We want to find the biaxial strain in the (0001) plane at which SiSn (P-6m2) has a bulk modulus of 54.8 GPa, within 0.5 GPa. The runs are done with PBEsol, using Quantum ESPRESSO. The calculations are limited to a fixed set of settings, namely 0, +0.75, +1.5 and +2.25 %, and no values in between are available.

At 0 %, the starting point, the result is 61.7 GPa.
With the first run at one end of the range and its value too high, there is only one direction left to search. +0.75 % comes next and yields 58.2 GPa.
If we draw a straight line through the last two points, it meets the target near +1.48 %. We take +1.5 %, the closest setting we have, and obtain 55.0 GPa.
With this the target of 54.8 GPa is reached within the tolerance, and the search ends after three runs.